Which of 13 crystals of two elements had an effective hole mass of 0.603 mₑ, to within 0.070 mₑ, was determined by calculating one candidate at a time with LDA in VASP 6.6.1. The band gap of each candidate was known from earlier calculations and is listed in the table below.

| candidate | structure | band gap (eV) |
|---|---|---|
| CdTe | zinc blende | 0.634 |
| MoS2 | R3m | 0.716 |
| BSb | zinc blende | 0.698 |
| CaCl2 | fluorite | 4.468 |
| Cu2O | Pn-3m | 0.686 |
| GeC | R3m | 1.946 |
| TiO2 | Pbcn | 2.620 |
| MoSe2 | R3m | 0.718 |
| Ta2O5 | Pmm2 | 1.959 |
| Nb2O5 | C2/m | 1.889 |
| Ag2S | Pn-3m | 1.753 |
| Li2O | antifluorite | 4.928 |
| CdI2 | P6_3mc | 1.981 |

Since earlier results for crystals of two elements had mostly paired a larger band gap with a larger effective hole mass, this relation was used to pick the next candidate.

First, CdTe was calculated, giving 0.129 mₑ.

Since the value was below the target, the search moved to a larger band gap with Ag2S, at 1.753 eV, which gave 0.478 mₑ.

The linear estimate from the last two results pointed to a band gap of about 2.154 eV, and CdI2, whose band gap was 1.981 eV, came closest of the remaining crystals. It gave 0.636 mₑ.

With this result, the crystal that had been sought was found after three runs.